Which biaxial strain in the (111) plane brings the density of Li2AuSn (F-43m) to 7.896 g/cm³, give or take 0.030 g/cm³? The answer comes from r2SCAN calculations in VASP. At present, the runs are limited to -2.4, -1.2, 0, +1.2 and +2.4 %.

Starting at 0 % gives a value of 8.063 g/cm³. It is known that stretching a crystal usually lowers its density. With the current value too high, the next setting is +2.4 %, and it gives 7.754 g/cm³.

The last two runs, joined by a straight line, point to about +1.3 %. The nearest setting available is +1.2 %, and it gives 7.908 g/cm³. Since this lies within the tolerance of the target, no further runs are needed.

All runs from the description above are collected here in the order of execution.

```
strain (%)  density (g/cm³)
0                     8.063
2.4                   7.754
1.2                   7.908
```